### Biaxial strain in the (010) plane and the in-plane stress of MgCdF4 (Cmmm)

Calculations with PBEsol in GPAW show at which biaxial strain in the (010) plane the in-plane stress of MgCdF4 (Cmmm) comes to 5.983 GPa, within 0.700 GPa. Only the settings -3, -1.5, +1.5 and +3 % are available for runs.

The search begins at +1.5 %, with a result of 3.386 GPa. The value so far is too low. It is known that more stretching needs more tensile stress. The next run therefore used +3 % and gave 6.254 GPa. This is within the tolerance, and the search ends. Between the runs, the value should equal 5.983 GPa at about +2.86 %.